The question addressed here is which thickness of a film with (110) faces gives AlN (zinc blende) an electron affinity of 3.10 eV, with a tolerance of 0.02 eV. The answer is obtained from PBEsol calculations in the unnamed code. Calculations are available only at the following settings: 6.2, 9.3, 12.4 and 15.5 Å.

Starting at 15.5 Å, the value obtained is 2.95 eV. With the first run placed at the limit of the range and its value below the target, the choice of direction is fixed. The workflow proceeds to 9.3 Å, for which the result is 3.11 eV. The deviation from 3.10 eV is within the tolerance. The search is therefore complete after two runs.